Which of 9 crystals of space group Amm2 has a band gap of 1.370 eV, within 0.060 eV? We calculate the band gap with rev-vdW-DF2 in Quantum ESPRESSO, one candidate at a time. From earlier calculations we already know the mean nearest-neighbour distance of every candidate, as the following table shows.

| candidate | mean nearest-neighbour distance (Å) |
|---|---|
| WMoO6 | 1.811 |
| MgGe3O4 | 1.991 |
| MoSiH4N2 | 1.641 |
| Ti4Te3SeC2 | 2.359 |
| GaBAsN | 1.685 |
| WMoSe6 | 2.400 |
| ZnCdSeS | 2.565 |
| GaBN2 | 1.564 |
| WMoS6 | 2.259 |

The choice is guided by earlier results for crystals of space group Amm2, in which a larger mean nearest-neighbour distance mostly goes with a smaller band gap. We start with GaBN2, which gives 2.753 eV. This is too high, so we move to a crystal with a larger mean nearest-neighbour distance: MgGe3O4, with 1.991 Å. It gives 1.296 eV. The value is too low. WMoO6, whose mean nearest-neighbour distance is smaller at 1.811 Å, comes next and gives 0.156 eV. The result for WMoO6 moved away from the target, against the rule of thumb, so the mean nearest-neighbour distance is not the only factor. We continue the search. Because the last result is too low, the next choice is MoSiH4N2, a crystal with a smaller mean nearest-neighbour distance (1.641 Å). It gives 1.410 eV. That is within the tolerance, so the search ends with this crystal.